# Searching among crystals of space group P3m1 for a chosen elastic constant C33

We seek a crystal with an elastic constant C33 of 156.5 GPa, within 7.0 GPa, among 11 crystals of space group P3m1. Each candidate is calculated in turn with PBE, using SIESTA. Earlier calculations give the mean nearest-neighbour distance of each candidate. The values are listed below.

```
candidate    mean nearest-neighbour distance (Å)
MgHgNF                                    2.0470
ZnHgSe2                                   2.5777
CdGeN2                                    1.9618
Al4Sb3As                                  2.6248
Mg3Zn2CdSe6                               2.5652
NbWCO                                     2.0418
ZnBeS2                                    2.1801
MgZn2CdO4                                 2.0195
Cd3HgSeS3                                 2.5953
Zn3BeS4                                   2.2718
AlGa2SbN2                                 2.0842
```

Earlier work on crystals of space group P3m1 links the mean nearest-neighbour distance to the elastic constant C33 inversely. Where the mean nearest-neighbour distance is larger, the elastic constant C33 mostly falls. This guides the selection.

1. First, Mg3Zn2CdSe6 is examined. Its elastic constant C33 is 85.6 GPa.
2. Too low a value calls for a smaller mean nearest-neighbour distance. The candidate Zn3BeS4, with 2.2718 Å, is calculated next and gives 156.1 GPa.

This crystal is therefore the one sought, and the search ends.